### Selecting one of the crystals that contain boron by its elastic constant C44

The search looks among 16 crystals that contain boron for one with an elastic constant C44 of 179.39 GPa, within 8.00 GPa. Each candidate is calculated in turn with PET-OMat-S in UPET. The table lists the candidates with their formation energy. The values come from earlier calculations.

| candidate | formation energy (eV/atom) |
|---|---|
| B3SbAsP (P3m1) | 0.0992 |
| InBN2 (I-42d) | −0.2829 |
| BP (wurtzite) | −0.4094 |
| VWB4 (P-6m2) | −0.4693 |
| ZrHf2B2C (P3m1) | −0.5966 |
| Cd3Ge3B2C2 (P-6m2) | 0.8790 |
| Ni5B (I4/mmm) | 0.0589 |
| CuBS2 (R3m) | −0.1178 |
| InBN2 (P-4m2) | 0.0054 |
| AlB2AsP2 (I-4m2) | −0.1829 |
| B4PN3 (P-43m) | −0.5872 |
| Ti2CrB2 (P4/mbm) | −0.6602 |
| InBAs2 (P-4m2) | 0.1878 |
| ZrAg3B2 (P6/mmm) | 0.5598 |
| Al3GaB2Sb6 (P31m) | 0.1434 |
| ZrNbSiB (R3m) | −0.4970 |

Earlier results for crystals that contain boron show that those with a higher formation energy mostly have a lower elastic constant C44. This trend guided the choice of candidates.

The search begins with ZrHf2B2C, which gives 129.42 GPa. The result is too low. The next crystal, Ti2CrB2, has a lower formation energy of −0.6602 eV/atom. It yields 182.59 GPa. This is the crystal that was looked for. No further crystals were checked.